Matching a wanted minimum direct gap within crystals that contain gallium

Which of 9 crystals that contain gallium has a minimum direct gap of 1.01 eV, within 0.06 eV? The minimum direct gap is calculated for one candidate at a time with r2SCAN+D3(BJ) in VASP 6.6.1. The table below lists the volume per atom of each candidate, taken from earlier calculations.

```json
[
  {"candidate": "Ga2In2Se3S", "structure": "Cm", "volume per atom (Å³)": 26.1},
  {"candidate": "Ga3AlAs4", "structure": "P-4m2", "volume per atom (Å³)": 22.5},
  {"candidate": "GaBN2", "structure": "P-6m2", "volume per atom (Å³)": 12.6},
  {"candidate": "GaInS2", "structure": "P-6m2", "volume per atom (Å³)": 23.9},
  {"candidate": "Ga2Ge4O11", "structure": "P-1", "volume per atom (Å³)": 14.2},
  {"candidate": "Ga8Te4Se3S", "structure": "P3m1", "volume per atom (Å³)": 26.9},
  {"candidate": "NbGaSe2S2", "structure": "Pm", "volume per atom (Å³)": 22.5},
  {"candidate": "Ga2AsP", "structure": "P-4m2", "volume per atom (Å³)": 21.2},
  {"candidate": "AlGa2P3", "structure": "I-4m2", "volume per atom (Å³)": 20.1}
]
```

In earlier results for crystals that contain gallium, the minimum direct gap mostly falls as the volume per atom rises, so that a larger volume per atom goes with a smaller minimum direct gap. The candidates are chosen accordingly.

The search begins with AlGa2P3, which gives 2.07 eV. Because the value is too high, the search turns to Ga2In2Se3S, which has a larger volume per atom (26.1 Å³). The calculation gives 1.09 eV. The last two results, joined by a straight line, meet the target at a volume per atom of about 26.6 Å³. Of the remaining crystals, Ga8Te4Se3S (26.9 Å³) is closest. It gives 0.56 eV. The search over three runs did not find the crystal it was looking for. Based on the guiding rule and the values obtained, its volume per atom should lie between 26.1 Å³ and 26.9 Å³. No untried candidate falls in this window. The value closest to the aim was 1.09 eV, for Ga2In2Se3S.